# Determination of the share of Hf replaced by Zr that yields a prescribed lattice parameter c in CaHfN2 (R-3m)

Calculations with PET-MAD-S 1.6 in UPET are used to find the share of Hf replaced by Zr for which CaHfN2 (R-3m) attains a lattice parameter c of 16.7222 Å, to within 0.0020 Å. The settings considered here are restricted to 0, 33.3, 66.7 and 100 %.

The first run, at 100 %, yields 16.7311 Å.

Since the result at the outermost setting already exceeded the target, only settings on one side were left. The calculation was then repeated with 66.7 %, which gave 16.7212 Å. The target is thus reached within the tolerance, and the search was completed after two runs.